**Finding a crystal with a given estimated Vickers hardness among crystals of two elements**

This page records a search among 10 crystals of two elements for an estimated Vickers hardness of 9.5 GPa, with a tolerance of 0.3 GPa. Each candidate is calculated in turn with r2SCAN in VASP.

From previous calculations, the bulk modulus of each candidate is as follows.

```
candidate      bulk modulus (GPa)
SiC3 (Imm2)                   288
Si3Ge (Cmcm)                   91
Si3Ge5 (Amm2)                  74
Si7C (I-42m)                  117
Si3C (P3m1)                   120
SnC (P6_3mc)                  137
SiGe (Pm)                      86
Ge3Sn (P-4m2)                  60
Ge7Sn (P-43m)                  65
AlAs (Pa-3)                    74
```

Earlier results for crystals of two elements show that those with a higher bulk modulus mostly have a higher estimated Vickers hardness, which guides the choice.

Starting with Ge3Sn, the result is 6.3 GPa.

Too low, then, so we look for a higher bulk modulus and pick SiGe (86 GPa). The result is 9.5 GPa.

That matches the target of 9.5 GPa, and the search stops after two runs.